Let us find, among 12 crystals that contain sulfur, one whose effective electron mass is 0.19 mₑ within 0.03 mₑ. We calculate the candidates one by one with AM05 in VASP 6.6.1. The atomic positions and cell shapes were taken from a relaxation with r2SCAN.

The table below lists the minimum direct gap of each candidate, known from earlier calculations.

```
candidate    structure  minimum direct gap (eV)
Ga2CdS4         spinel                    1.586
Mg4Te3S             Cm                    1.910
Sr2Li2SeSF2       P4mm                    3.280
Zn4Te3S             Cm                    0.682
ScAlCdTe2S2         C2                    1.775
K3SbS4           I-43m                    2.343
Sr2Cu2SeSF2       P4mm                    1.393
Cd4Te3S             Cm                    0.371
Al2HgS4            I-4                    2.163
Li3SbS4          I-43m                    1.888
TlAgS             Pnma                    0.398
Au3PS3             R3c                    1.842
```

Among crystals that contain sulfur, a larger minimum direct gap has mostly gone with a larger effective electron mass in earlier results, which tells us where to look. First up is Li3SbS4, with a result of 1.04 mₑ. Too high a result points to a smaller minimum direct gap, and Cd4Te3S, at 0.371 eV, is calculated next, yielding 0.06 mₑ. A straight line through the last two results puts the target at a minimum direct gap of about 0.572 eV. Of the remaining candidates, Zn4Te3S comes nearest (0.682 eV), and it gives 0.12 mₑ. Drawing a straight line through the last two points, we expect the target near a minimum direct gap of 1.045 eV. The closest candidate left is Sr2Cu2SeSF2, at 1.393 eV. Its result is 0.28 mₑ. At this point the exercise has a clear outcome. Following the rule, the wanted crystal should have a minimum direct gap from 0.682 eV to 1.393 eV, but no untried candidate lies in that interval. Of the crystals we did compute, Zn4Te3S came nearest, with 0.12 mₑ. In all, the search took four runs.